The search looks among 9 crystals of three elements for one with a shear modulus of 9 GPa, within 1 GPa. Each candidate is calculated in turn with SevenNet-l3i5+D3(BJ) in SevenNet.

The following table shows the mean nearest-neighbour distance for each candidate, taken from earlier calculations.

\begin{tabular}{lr}
\hline
candidate & mean nearest-neighbour distance (Å) \\
\hline
YSc5N6 (P2/m) & 2.2412 \\
ZrHf3O8 (C222) & 2.0607 \\
ScInTe3 (Cm) & 2.8866 \\
ScInO3 (Cm) & 2.0652 \\
GeSeS (P3m1) & 2.4733 \\
ZnHg5S6 (Pm) & 2.4800 \\
AlInSe3 (Cm) & 2.5101 \\
Ge2SeS3 (P3m1) & 2.4387 \\
Ga4TeSe3 (P3m1) & 2.4899 \\
\hline
\end{tabular}

Earlier results for crystals of three elements show that those with a larger mean nearest-neighbour distance mostly have a lower shear modulus. This trend guided the choice of candidates. ZnHg5S6 is calculated first. Its shear modulus comes out as 13 GPa. This exceeds the target. AlInSe3 is chosen next, since its mean nearest-neighbour distance of 2.5101 Å is larger. The result is 20 GPa. The result for AlInSe3 goes against the rule of thumb. It lies further from the target. Factors other than the mean nearest-neighbour distance matter as well. The search goes on. The next candidate, ScInTe3, was chosen for its larger mean nearest-neighbour distance of 2.8866 Å, because the previous value was too high. It gave 9 GPa. This crystal is the one sought. The search needed three runs in total.